The aim is to find, among 11 crystals that contain molybdenum, one with a longitudinal speed of sound of 6.147 km/s within 0.050 km/s. Candidates are calculated one at a time with PET-OMat-S in UPET.

Each candidate's mean atomic mass is known beforehand and given in the table.

| candidate | structure | mean atomic mass (u) |
|---|---|---|
| RuMoSi | P-62m | 75.03 |
| TiMo6 | C2/m | 89.08 |
| TiAl5AgMo | P4/mmm | 48.32 |
| Ti2GaMo | P4/mmm | 65.35 |
| Ti2PtMo | Heusler | 96.69 |
| VMoSiGe3 | Cm | 65.48 |
| RuMo3Si4 | P-6m2 | 62.66 |
| MoTeS | F-43m | 85.20 |
| CoNiMo2 | Pmmm | 77.38 |
| CrMoTe2C2 | P2/m | 71.19 |
| TaAlMoC | P6_3mc | 78.97 |

Within crystals that contain molybdenum, earlier data show that crystals with a higher mean atomic mass mostly have a lower longitudinal speed of sound. This is used to direct the search.

1. Starting with RuMoSi, the result is 6.562 km/s.
2. This is too high, so a crystal with a higher mean atomic mass is taken next: MoTeS, whose mean atomic mass is 85.20 u. It gives 3.791 km/s.
3. Drawing a straight line through the two latest results gives a mean atomic mass of about 76.55 u. CoNiMo2, with 77.38 u, is closest among those left and yields 6.164 km/s.

With the target at 6.147 km/s, this result is close enough, and the search concludes with this crystal.